Which share of S replaced by Te gives Zn2SeS (P-4m2) the lattice parameter b we want

At what share of S replaced by Te does the lattice parameter b of Zn2SeS (P-4m2) come to 5.80 Å (within 0.02 Å)? To find out, we ran PBE+D3 calculations in CP2K 2026.2. Only a fixed set of settings is available for runs, namely 0, 33.3, 66.7 and 100 %.

We start at 33.3 % and get 5.65 Å. That is too low, and from one run we cannot tell which way to go, so the second run is at 0 %. It gives 5.54 Å. From a straight line through the last two points, the target should be at roughly 79 %. At 66.7 %, the nearest setting, we get 5.79 Å. With that, the result is inside the tolerance and no further runs are needed.